**SnO2 (rutile) and the isotropic strain needed for a target band gap**

We look for the isotropic strain that brings the band gap of SnO2 (rutile) to 1.4 eV, within 0.1 eV, using PBEsol calculations in the unnamed plane-wave code. Each candidate setting must come from this list: -3.1, -1.53, 0 and +3.67 %.

The first run, at 0 %, gives 0.9 eV.

We are below the target but cannot yet tell which way to move, so the next run uses −3.1 % and returns 2.0 eV.

A straight line through the last two runs reaches the target at about −1.4 %. The nearest available setting is −1.53 %, and it gives 1.4 eV.

This result lies close enough to the target of 1.4 eV, and the search ends after three runs.